MgZnO2 (R-3m): elastic constant C11 as controlled by biaxial strain in the (0001) plane

The question addressed here is what biaxial strain in the (0001) plane gives MgZnO2 (R-3m) an elastic constant C11 of 261.78 GPa, to within 4.00 GPa. Each step is a calculation with PBEsol, carried out in Quantum ESPRESSO. The available settings are limited to 0, +1.5, +3 and +4.5 %.

The first run, at +4.5 %, gives 239.65 GPa.

An undershoot at the very first run, which used the outermost setting, leaves a single direction open. Moving one step in that direction, to +3 %, gives 261.92 GPa.

As this is close enough to the target of 261.78 GPa, no further runs were needed.

By interpolation, the value of exactly 261.78 GPa corresponds to roughly +3.01 %.